For SrZrO3 (Pnma), runs with PET-OMat-S+D3(BJ) in UPET 0.3.1 search for the strain along [010] under uniaxial stress that brings the mean nearest-neighbour distance to 2.1872 Å, within 0.0008 Å. At settings other than -1.5, -0.75, 0, +0.75 and +1.5 %, no runs can be done.

With 0 % as the starting point, the value is 2.1845 Å. It is known that stretching a crystal usually moves its atoms apart. With the current value too low, that points to +0.75 %, and the run there gives 2.1870 Å. The target of 2.1872 Å is met within the tolerance, and the search is complete after two runs.